At which thickness of a film with (11-20) faces does the ionisation energy of ZnCd3Te2Se2 (P3m1) come to 5.54 eV, within a tolerance of 0.02 eV? Calculations with PBE, carried out in VASP, are used to answer this. Runs were possible at 4.4, 6.7, 8.9 and 11.1 Å only, and the discussion below is confined to these settings.

The search begins at 11.1 Å, where the result is 5.39 eV. With the initial run placed at the end of the range and its result lying below the target, every remaining candidate setting lies on a single side. Of these, 8.9 Å is taken next, and it gives 5.53 eV. This is sufficiently close to the target value of 5.54 eV, and the search ends here.